This section determines the biaxial strain in the (001) plane for which CdS (zinc blende) has a mean nearest-neighbour distance of 2.537 Å, with a tolerance of 0.003 Å. The calculations were done with LAMMPS at the Stillinger-Weber level. Only the settings 0, +1.5, +3 and +4.5 % can be run.

At 0 %, the calculated value is 2.527 Å.

The last value is too low. Because stretching a crystal usually moves its atoms apart, the search moves to +1.5 %. The result there is 2.543 Å.

The target of 2.537 Å falls between the results for 0 % and +1.5 %, which are neighbouring settings, but neither result is within the tolerance. No available setting meets the target. The nearest result is 2.543 Å, from +1.5 %. A straight line between the two results gives 2.537 Å at about +0.9 %.